Which of the crystals that contain arsenic reaches a given Young's modulus

The runs below search 15 crystals that contain arsenic for one whose Young's modulus is 62.24 GPa, allowing 2.00 GPa either way. Each run covers one candidate and uses PET-OMat-S+D3(BJ) in UPET. For each candidate, the formation energy is already known from previous calculations. These values are listed below.

```
candidate             formation energy (eV/atom)
Ga4In4Sb4AsP3 (P3m1)                      −0.138
Al3In2SbAs4 (R3m)                         −0.212
In5As3P2 (C2)                             −0.171
Al6GaAs7 (I-4m2)                          −0.392
Al5AsP4 (I-4)                             −0.543
AlGaIn2Sb3As (Amm2)                       −0.082
Al3AsP2 (Imm2)                            −0.520
Ga3In2AsP4 (Imm2)                         −0.277
Ga5InBi3As3 (P3m1)                        −0.017
AlGa2SbAs2 (P1)                           −0.227
Ga5Sb3AsP (P1)                            −0.171
AlGaIn3AsP4 (Cm)                          −0.281
Co2SbAsS2 (P2_1)                          −0.522
Al2Ga4As3P3 (P3m1)                        −0.382
Ga4In2Sb3As3 (P3m1)                       −0.138
```

Within crystals that contain arsenic, previous results show an opposite trend between the two properties: as the formation energy increases, the Young's modulus mostly decreases. The next candidate is chosen with this in mind.

For the first candidate, Ga5Sb3AsP, the calculation gives 86.94 GPa. That is above the target. The next candidate therefore has a higher formation energy: AlGaIn2Sb3As, at −0.082 eV/atom, which gives 61.74 GPa. This crystal meets the target of 62.24 GPa, which ends the search.